This section searches 10 sheets that contain bromine for one with an ionisation energy of 7.4 eV within 0.1 eV. Each candidate's ionisation energy is calculated in turn with r2SCAN, using GPAW. Each structure had already been relaxed with PBEsol, and these calculations were performed on the resulting geometries. The band gap of each candidate is known from earlier calculations and is listed below.

\begin{tabular}{lr}
\hline
candidate & band gap (eV) \\
\hline
YBrO & 5.44 \\
CrBr2Cl & 2.29 \\
TiCdBr3Cl3 & 1.98 \\
SbBrO & 2.06 \\
AlGaPBr & 0.68 \\
Cr3CoS4Br4 & 0.19 \\
BiBrO & 2.86 \\
TiCdBr6 & 1.78 \\
CrBr3 & 2.29 \\
Al2PBr & 0.77 \\
\hline
\end{tabular}

Earlier results for sheets that contain bromine show that those with a larger band gap mostly have a higher ionisation energy, and this guides the choice of candidates.

1. The first candidate is CrBr3, whose ionisation energy comes out at 6.9 eV.
2. With the value below the target, a candidate with a larger band gap is needed, and BiBrO (2.86 eV) gives 7.5 eV.

With this the search is complete after two runs: this is the crystal required.